# Matching the band gap of ZnTe (zinc blende) to a goal through the share of Zn replaced by Cd

We want to find the share of Zn replaced by Cd at which ZnTe (zinc blende) has a band gap of 1.07 eV, give or take 0.03 eV. To find it, we run PBEsol calculations in GPAW. The available settings are limited to 0, 25, 50, 75 and 100 %.

Starting at 50 %, the result is 0.85 eV.

The result falls short of the target, but one point alone gives no direction. A second run at 25 % yields 1.05 eV.

This is close enough to the target, and no further runs are needed.